Target: a uniaxial stress of 0.552 GPa (within 0.100 GPa) for Li3Sb (Fm-3m). The strain along [111] under uniaxial stress is varied and each setting is calculated with r2SCAN in GPAW. Calculations are available only at -1, -0.5, +0.5 and +1 %.

Starting at +1 %, the run gives 0.953 GPa. The current result is too high, and more stretching needs more tensile stress. The search therefore moves to -0.5 %. This gives -0.509 GPa. Drawing a straight line through the last two runs puts the target near +0.59 %. The closest available setting is +0.5 %, which gives 0.486 GPa. With this run the target of 0.552 GPa is reached within the tolerance, after three runs in all.